### Finding a crystal with a given minimum direct gap among crystals with the cubic perovskite structure

Among 14 crystals with the cubic perovskite structure, we look for one with a minimum direct gap of 3.775 eV, within 0.300 eV. The minimum direct gap is calculated for one candidate at a time with PBE0@PBE in GPAW. These calculations start from structures that had already been relaxed, using r2SCAN rather than the method applied here. The mean atomic mass of every candidate is already known and is listed in the table below.

| candidate | mean atomic mass (u) |
|---|---|
| CaZrO3 | 35.9 |
| SrZrO3 | 45.4 |
| CsCaF3 | 46.0 |
| CsPbI3 | 144.2 |
| KTaO3 | 53.6 |
| CsPbCl3 | 89.3 |
| HfPbO3 | 86.7 |
| LaLuO3 | 72.4 |
| SnPbO3 | 74.8 |
| CsCdBr3 | 97.0 |
| SrHfO3 | 62.8 |
| BaSnO3 | 60.8 |
| CsPbBr3 | 116.0 |
| RbCaF3 | 36.5 |

Previous results for crystals with the cubic perovskite structure point to a pattern. Those with a higher mean atomic mass tend to have a smaller minimum direct gap, and this pattern steers the search.

We start with CsPbI3. Its minimum direct gap is 2.615 eV. The result is below the target. Turning to a crystal with a lower mean atomic mass, we pick CsPbBr3 (116.0 u) and get 3.015 eV. Following a straight line through the latest pair of results gives a mean atomic mass of about 62.4 u. At 62.8 u, SrHfO3 is the closest candidate left, and it gives 6.569 eV. Joining the last two results with a straight line points to a mean atomic mass near 104.6 u. The closest remaining candidate is CsCdBr3, at 97.0 u, which yields 2.935 eV. A linear estimate from the two latest results suggests a mean atomic mass of roughly 89.1 u. Among those not yet tried, CsPbCl3 is nearest, with 89.3 u. Its result is 3.522 eV. That result lies within the tolerance, which makes this crystal the one being sought. The search ends after five runs.